At which strain along [111] under uniaxial stress does the mean nearest-neighbour distance of TiN (rock salt) come to 2.096 Å, within 0.001 Å? We find out with GFN1-xTB in tblite 0.8.0. Our data set gives results at -2, -1, 0, +1 and +2 % only.

We begin with 0 %. This gives 2.093 Å.

Our current result is too low. Because stretching a crystal usually moves its atoms apart, we choose +1 % next. That run gives 2.096 Å. That is close enough to 2.096 Å, and we stop here after two runs.